The strain along [001] under uniaxial stress at which RuRe3 (Imm2) reaches a set volume per atom

At which strain along [001] under uniaxial stress does the volume per atom of RuRe3 (Imm2) come to 14.372 Å³, within 0.020 Å³? The search answers this with r2SCAN calculations in VASP. Calculations are available only at -3.6, -2.4, -1.2 and 0 %.

The starting point is 0 %. There the value is 14.400 Å³. A result that is too high calls for a change of setting. The change is chosen because stretching a crystal usually gives it more volume. -1.2 % is taken next. It yields 14.322 Å³. No setting meets the tolerance. The target of 14.372 Å³ falls between the results for -1.2 % and 0 %. These two settings are neighbours. 0 % comes closest, at 14.400 Å³. Linear interpolation puts the target at about -0.4 %.